This section searches 10 crystals of space group R-3m that contain boron for a crystal with a mean nearest-neighbour distance of 1.9729 Å, allowing a deviation of 0.0100 Å. Calculations with PET-OMAD-S in UPET are carried out for one candidate after another.

The following table gives the known mean atomic mass of every candidate.

| candidate | mean atomic mass (u) |
|---|---|
| Ta2MoB6 | 58.1 |
| AlBN2 | 16.5 |
| B6O | 11.6 |
| TaMo2B6 | 48.6 |
| NbMo2B6 | 38.9 |
| B6Sb | 26.7 |
| VMo2B6 | 34.2 |
| B2PN | 16.7 |
| GaB12C2 | 14.9 |
| TiTa2B6 | 52.7 |

Earlier results for crystals of space group R-3m that contain boron show that those with a higher mean atomic mass mostly have a larger mean nearest-neighbour distance. This guides the choice of candidates. The first candidate is GaB12C2, whose mean nearest-neighbour distance comes out as 1.6891 Å. The result lies below the target, so the search turns to TiTa2B6, whose mean atomic mass of 52.7 u is higher. Its calculated value is 1.9682 Å. This is close enough to the target of 1.9729 Å, and the search among the crystals ends here.